The aim of this search is to find which of 11 crystals of space group Cm has a Young's modulus of 109.96 GPa, within 9.00 GPa. The Young's modulus is calculated with PET-MAD-S 1.6 in UPET for one candidate at a time.

For each candidate, the volume per atom is already known from earlier calculations. These values are listed below.

```
candidate     volume per atom (Å³)
YAlGa2N4                      12.7
YGaN2                         14.0
Zn2AlAgSe3S                   22.8
In4BiSbP2                     30.8
HfMoAs4                       18.6
B4SbAsP2                      13.7
TiW2MoSi5                     13.9
ZnCd3Te2SeS                   29.3
Al6GaInAs2P6                  21.7
Si7Ge3Sn2                     22.9
AlGa5N6                       11.2
```

Earlier results for crystals of space group Cm indicate that a larger volume per atom mostly goes together with a lower Young's modulus. The choice of candidates was based on this.

The first candidate is Zn2AlAgSe3S, and its Young's modulus comes out as 62.10 GPa. The value falls short of the target, and the search therefore moves to a smaller volume per atom. For HfMoAs4, with a volume per atom of 18.6 Å³, the result is 162.10 GPa. A straight line through the last two results puts the target at a volume per atom of about 20.8 Å³. Of the remaining candidates, Al6GaInAs2P6 comes nearest, with 21.7 Å³, and it gives 107.43 GPa. This crystal therefore meets the target of 109.96 GPa, and no further candidates need to be examined.